A mean nearest-neighbour distance of 2.1790 Å, to within 0.0300 Å, is the aim of a search among 15 crystals that contain nickel. Candidates are calculated one at a time with LDA in SIESTA.

Each candidate is listed below with its mean atomic mass, known in advance.

\begin{tabular}{lrr}
\hline
candidate & structure & mean atomic mass (u) \\
\hline
Zr2Ni & I4/mcm & 80.38 \\
FeNiBP & Pm & 39.08 \\
NiPd2Pt2 & Cm & 132.34 \\
Ni2PdRuSi2Ge2 & Pm & 65.79 \\
Al4CoNi2Ag & P4/mmm & 49.01 \\
Al4CoNi & P4/mmm & 37.59 \\
Al6Ni5Rh & P4/mmm & 46.52 \\
Ni2Ru5Si2Ge2 & P3m1 & 74.92 \\
Co2NiSn & P4/mmm & 73.82 \\
ZnNiS4 & P2\_1/c & 42.05 \\
NiRh2 & Immm & 88.17 \\
MnNiO3 & R-3 & 32.33 \\
FeCoNi2B4 & Pm & 34.43 \\
VNi3Si3Ge & Pm & 47.99 \\
NiRuSiGe & Pm & 65.12 \\
\hline
\end{tabular}

For crystals that contain nickel, a higher mean atomic mass has mostly been found together with a larger mean nearest-neighbour distance. The next candidate is chosen on this basis. For Al4CoNi2Ag, taken first, the mean nearest-neighbour distance is found to be 2.4802 Å. Too high a value is obtained, so the search moves to a lower mean atomic mass. For MnNiO3, with 32.33 u, the result is 1.8530 Å. The last two results, joined by a straight line, suggest a mean atomic mass of about 41.00 u. Among those left, ZnNiS4 (42.05 u) is closest, and it gives 2.1785 Å. This crystal matches the target of 2.1790 Å, and the search is stopped.